For MnO2 (rutile), the aim is a volume per atom of 8.89 Å³, within 0.01 Å³, by adjusting the biaxial strain in the (001) plane. Each run is calculated with PBEsol in the unnamed plane-wave code. Runs could be performed at -1.5, -1, -0.5 and 0 % and at no other settings.

At -0.5 %, the first run yields 8.95 Å³. The value so far is too high. Since stretching a crystal usually gives it more volume, the next setting is -1 %, which gives 8.89 Å³. This falls within the tolerance, which concludes the search.